### The minimum optical phonon frequency of ZrSiO4 (I4_1/amd) as a function of biaxial strain in the (110) plane

I now ask what biaxial strain in the (110) plane brings the minimum optical phonon frequency of ZrSiO4 (I4_1/amd) to 145.26 cm⁻¹, allowing a tolerance of 1.00 cm⁻¹. To find out, I carried out a series of PBEsol calculations in the unnamed code. Calculations are available only at the following settings: 0, +1.5, +3 and +4.5 %.

The run at 0 %, with which I began, gives 129.53 cm⁻¹. I began at one end of the range of settings, and the result there was too low. All remaining candidates lie on the opposite side, so the second run uses +1.5 %. It gives 137.81 cm⁻¹.

A straight line through the last two runs reaches the target at about +2.8 %. The nearest available setting is +3 %, and there I obtain 145.71 cm⁻¹. This lies within the tolerance of the target, so I end the search here, after three runs.